## Which pressure gives the target density for Mg (diamond)

To find out which pressure brought the density of Mg (diamond) to 1.50 g/cm³ (within 0.03 g/cm³), I did a series of calculations in the unnamed plane-wave code with PBE. Only the settings -1, 0, 0.3, 0.7, 1.5, 3, 5, 7.5 and 10 GPa were available for runs, so I could not check anything in between.

The first run, at 1.5 GPa, gave 1.11 g/cm³. Since pressure raises the density and the current value was too low, the next run went to 7.5 GPa. That run gave 1.41 g/cm³. From a linear estimate based on the last two runs, the target lay at about 9.30 GPa. I used 10 GPa, the nearest setting available, and got 1.51 g/cm³. With that run inside the tolerance, the search was complete after three runs.

The table below lists every run from above, in the order it was made.

| pressure (GPa) | density (g/cm³) |
|---|---|
| 1.5 | 1.11 |
| 7.5 | 1.41 |
| 10 | 1.51 |